## Search among crystals of space group I-4 for a set elastic constant C44

Which of 10 crystals of space group I-4 has an elastic constant C44 of 62 GPa, within 1 GPa? We calculate the elastic constant C44 one candidate at a time with PET-OMAD-S in UPET. Earlier calculations give the mean nearest-neighbour distance of each candidate:

```
candidate   mean nearest-neighbour distance (Å)
GaInCdTe4                                2.6909
CdCu2GeTe4                               2.5884
GaPO4                                    1.5934
LiIn2AgSe4                               2.5571
Al2HgTe4                                 2.6611
ZnCuAgSiS4                               2.2325
Be2GeSnP4                                2.2254
ZnGaInSe4                                2.4587
Ga2HgTe4                                 2.6622
In2HgTe4                                 2.8139
```

The choice is guided by earlier results for crystals of space group I-4: where the mean nearest-neighbour distance is larger, the elastic constant C44 is mostly lower. The calculation for LiIn2AgSe4, the first candidate, yields an elastic constant C44 of 20 GPa. The value is short of the target, so we pick Be2GeSnP4, whose mean nearest-neighbour distance is smaller at 2.2254 Å. The calculation gives 63 GPa. That meets the target of 62 GPa within the tolerance. The search ends here, after two runs.